Among 10 crystals of space group P-3m1 that contain cobalt, the workflow searches for one with a Debye temperature of 542.99 K within 10.00 K. The Debye temperature is obtained from PET-OMat-S calculations in UPET, one candidate at a time. The search is guided by the mean atomic mass, which is known for each candidate and listed here.

| candidate | mean atomic mass (u) |
|---|---|
| Al3Co2 | 39.76 |
| CoPt2Si6 | 68.62 |
| Fe3Co4Ni2Sn3 | 73.07 |
| Al6CoCu2 | 38.66 |
| Fe5CoSe6 | 67.67 |
| CoCu2 | 62.01 |
| MnFe3Co2 | 56.72 |
| MnCo6 | 58.36 |
| CoIr2Si6 | 67.99 |
| AlFe2Co3 | 52.58 |

For crystals of space group P-3m1 that contain cobalt, earlier results indicate that the Debye temperature is mostly lower where the mean atomic mass is higher. The search uses this to decide which candidate to try.

The search begins with CoPt2Si6, which gives 285.46 K.

To bring the value up, the next candidate should have a lower mean atomic mass. The choice is Al3Co2, at 39.76 u, which gives 545.42 K.

That meets the target of 542.99 K within the tolerance, and the search stops after two runs.